Here's the question. At what strain along [11-20] under uniaxial stress does the volume per atom of SnSe2 (CdI2 type) reach 25.76 Å³, within 0.01 Å³? We answer it with PBE+D3(BJ) calculations in VASP 6.6.1. Runs are possible at 0, +0.75, +1.5 and +2.25 %. That's the full list.

Let's begin at 0 %. We get 25.60 Å³. Right now we are too low. Here is the physics: stretching a crystal usually gives it more volume. That points to +1.5 %. The result is 25.71 Å³.

Draw a straight line through the last two runs. It hits the target at about +2.18 %. The nearest setting we can use is +2.25 %. There we get 25.76 Å³. That is within the tolerance. We stop here.